## Identifying a crystal with a chosen formation energy among crystals that contain phosphorus

Which of 15 crystals that contain phosphorus has a formation energy of −1.895 eV/atom, within 0.100 eV/atom? We calculate the formation energy one candidate at a time with PBE+U in VASP 6.6.1. Previous calculations provide the following values of volume per atom for the candidates:

```
candidate	volume per atom (Å³)
Eu5B4P6 (P4/mbm)	19.9
Gd2Ni12P7 (P-6)	12.5
Gd2AsP5 (C2/m)	19.9
CoRu2P2O10 (P2_1/c)	11.8
Mn3CoP4O16 (Pm)	12.0
VPO4F (C2/c)	12.3
V3CuP4O16 (Pm)	12.2
VNi2P2O9 (I4cm)	12.9
Gd9W3MoP (P6_3/mmc)	25.7
Ca2MnP2O9 (C2/c)	11.4
GdCo8P5 (Pmmn)	12.1
GdNi8P5 (Pmmn)	12.5
Eu2Cu3As2P2 (Ibam)	19.5
FeNi2P2O8 (P2_1/c)	11.4
VMn3P4O16 (Pm)	12.2
```

Guided by earlier results for crystals that contain phosphorus, in which the formation energy is mostly higher where the volume per atom is larger, the search proceeds accordingly.

1. The first candidate is FeNi2P2O8, with a formation energy of −2.179 eV/atom.
2. The result falls short of the target. We turn to Gd2Ni12P7, whose volume per atom is larger at 12.5 Å³, and obtain −0.763 eV/atom.
3. This is too high, so a crystal with a smaller volume per atom follows: CoRu2P2O10, with 11.8 Å³. It gives −1.963 eV/atom.

No further candidates need to be examined, since this crystal meets the tolerance.